**A target minimum direct gap among crystals of four elements**

The search covers 15 crystals of four elements. For each candidate, the unnamed code calculates the minimum direct gap with r2SCAN. The target is 1.18 eV, with a tolerance of 0.20 eV.

Earlier calculations provide the starting data. The table lists the mean nearest-neighbour distance for each candidate.

```
candidate    structure  mean nearest-neighbour distance (Å)
YScGaN3           C2/c                                2.175
K2SiI5Br          I4mm                                2.890
GaCdSbSe           R3m                                2.566
Ba2ZrGeO6        Fm-3m                                2.138
MgHf2ZnO6           R3                                2.033
HfSiSn2O8           Pm                                1.939
MgZn3Te2Se2       P3m1                                2.544
YSc3Al2N6           C2                                2.127
ScAlIn2N4        P-42m                                2.002
Ba2LaTaO6         C2/m                                2.180
Zn2InCuS4        I-42m                                2.335
Na2LiRh3O6        C2/m                                2.117
CsKTl2O2           P-1                                2.493
Mg3In2O5F2      I4/mmm                                2.057
YScV2O8            I-4                                1.816
```

Earlier results for crystals of four elements show that those with a larger mean nearest-neighbour distance mostly have a smaller minimum direct gap. This guides the choice of candidates.

The search starts with MgHf2ZnO6. The result is 5.24 eV. The result lies above the target. The search moves to a larger mean nearest-neighbour distance. The next candidate is K2SiI5Br, with 2.890 Å. It yields 0.50 eV. The result lies below the target. The search moves to a smaller mean nearest-neighbour distance. The next candidate is MgZn3Te2Se2, with 2.544 Å. It yields 0.98 eV. The sought crystal has been found. No further candidates are checked.